We sought the biaxial strain in the (010) plane at which the density of Sn2TeS (Pm) reaches 5.625 g/cm³ to within 0.010 g/cm³, using PBEsol calculations in GPAW 26.7.0. Runs are available at -1.5, -0.75, 0, +0.75 and +1.5 % and at no other settings.

The first calculation, at 0 %, gave 5.684 g/cm³.
It is known that stretching a crystal usually lowers its density. With the current value too high, the search moved to +0.75 %, where the result was 5.625 g/cm³.
The result is within the tolerance, and no further runs were needed. In total the search took two runs.